Out of 9 crystals that contain niobium, I want one whose formation energy comes to −1.122 eV/atom within 0.100 eV/atom. The calculations use r2SCAN in VASP 6.6.1, and I do them for one candidate at a time. For each candidate, the mean nearest-neighbour distance is known from earlier calculations:

```
candidate   structure  mean nearest-neighbour distance (Å)
Hf4TaNb2C7         Cm                               2.2582
Ti2NbVO8           Cm                               1.8733
TaNb4N5          R-3m                               2.1952
NbPt             R-3m                               2.8401
La2YNbO7         Ama2                               2.1186
TiNb2CN2           Pm                               2.0907
Nb2CN            Amm2                               2.2313
YNb2V4Sn6        C222                               2.8412
Nb3Al3C4         P3m1                               2.1084
```

For crystals that contain niobium, earlier results link a larger mean nearest-neighbour distance to a higher formation energy in most cases. That guided which candidate I took. Starting with Hf4TaNb2C7, I obtain a formation energy of −1.010 eV/atom. Above the target, so next comes Nb2CN, whose mean nearest-neighbour distance is smaller at 2.2313 Å. It gives −0.854 eV/atom. The rule of thumb fails for Nb2CN, whose result is further from the target. I note that mean nearest-neighbour distance is not decisive and go on. Since the result is above the target, I picked a crystal with a smaller mean nearest-neighbour distance: TaNb4N5, at 2.1952 Å. It gives −1.121 eV/atom. This is the crystal I was looking for, so the search ends here.